We ask at which thickness of a film with (11-20) faces the ionisation energy of Ga4As3P (R3m) reaches 5.059 eV, within 0.020 eV, and answer this with PBEsol calculations in SIESTA. The structures used here had previously been relaxed with PBE. No settings other than 4, 6, 8 and 10.1 Å were considered in the runs.

Starting at 8 Å, the result is 5.008 eV. The value lies below the target. Since one run alone cannot show the direction, we try 10.1 Å next and obtain 4.954 eV. Since the value moved in the wrong direction, we turn to 6 Å, on the opposite side, which gives 5.073 eV. With the result now inside the tolerance, the search ends. It required three runs in all.